Problem: find the biaxial strain in the (10-10) plane for which the calculated volume per atom of AuPd (R-3m) lies within 0.01 Å³ of 15.84 Å³. Method: EAM, in LAMMPS. Only the following settings are available for runs: 0, +0.75, +1.5 and +2.25 %.

At +1.5 %, the starting point, the result is 16.01 Å³.

Because stretching a crystal usually gives it more volume, a result that is too high points toward 0 %. Running at 0 %, we obtain 15.84 Å³. Since this is within the tolerance, the search is finished after two runs.